### The band gap of crystals of three elements: a screening for a target value

We seek a crystal with a band gap of 2.677 eV, within 0.100 eV, among 10 crystals of three elements. Each candidate is calculated in turn with MGGAC, using VASP 6.6.1. The geometries used here come from an earlier relaxation with r2SCAN.

The mean atomic mass is already known for every candidate. The table below lists it.

\begin{tabular}{lrr}
\hline
candidate & structure & mean atomic mass (u) \\
\hline
Zn5Se4S & R3m & 67 \\
Mg2VO3 & Immm & 25 \\
Cd3Te2S & P3m1 & 104 \\
Sc3AuRu2 & P4/mmm & 89 \\
TlAgTe & Pnma & 147 \\
TlAgSe & Pnma & 130 \\
Cd5Se4S & R3m & 91 \\
Ta6RhIr & Pm-3 & 173 \\
TaPtSi & Pnma & 135 \\
MgIn2O4 & spinel & 45 \\
\hline
\end{tabular}

For crystals of three elements, the band gap has mostly decreased as the mean atomic mass increased in earlier results. The choice of the next candidate follows this pattern.

Cd3Te2S is calculated first. The result is 1.206 eV.

Since the result is too low, a candidate with a lower mean atomic mass is chosen. MgIn2O4 has a mean atomic mass of 45 u and gives 2.923 eV.

A linear estimate from the last two results places the target near a mean atomic mass of 53 u. The closest remaining candidate is Zn5Se4S, at 67 u. Its result is 2.655 eV.

This is the crystal that was looked for. No further candidate needs to be examined.